### Search over thickness of a film with (11-20) faces for a target density of states near the Fermi level in CoPtO2 (R-3m)

We asked at which thickness of a film with (11-20) faces the density of states near the Fermi level of CoPtO2 (R-3m) reaches 0.572 states/eV per atom, to within 0.010 states/eV per atom, and answered this with PW91 calculations in SIESTA 5.4.2. We did not relax the structures again. They had already been relaxed with PBEsol. The setting can take only the values 4.2, 5.6, 7 and 8.4 Å, and no other values were available for the calculations.

The search begins at 4.2 Å, with a result of 0.873 states/eV per atom.

Because the first run was made at an extreme setting and its value came out too high, the search can move in one direction only. With 7 Å, the result is 0.578 states/eV per atom.

This value is close enough to the target of 0.572 states/eV per atom, and no further runs are needed.